Search for the strain along [110] under uniaxial stress at which Ca3PbO (Pm-3m) reaches a target density

The strain along [110] under uniaxial stress at which the density of Ca3PbO (Pm-3m) equals 4.965 g/cm³ within 0.007 g/cm³ is sought. Calculations are carried out with r2SCAN in VASP. Runs are possible at the following settings only: -1, 0, +1 and +2 %.

The search is started at +2 %, where 4.943 g/cm³ is found.

The value obtained so far is too low. Since stretching a crystal usually lowers its density, the next run is made with +1 %, which gives 4.977 g/cm³.

No setting meets the tolerance. The target of 4.965 g/cm³ lies between the results for the neighbouring settings +1 % and +2 %, but neither result is close enough. The closest is +1 %, with 4.977 g/cm³. A straight line between the two results reaches the target at about +1.4 %.